**Dependence of the lattice parameter b of Pb2SeS (C2/m) on share of Pb replaced by Al**

The share of Pb replaced by Al at which Pb2SeS (C2/m) has a lattice parameter b of 4.225 Å (tolerance 0.010 Å) is determined from a series of r2SCAN calculations with VASP. Calculations are available only at 0, 6.25, 12.5 and 25 %.

The first run, at 25 %, gives 4.035 Å. Run 1 was placed at a boundary setting and returned a value below the target. All remaining candidates lie on one side of it. The next run, at 12.5 %, returned 4.220 Å. This is within the tolerance of the target, and the search ends.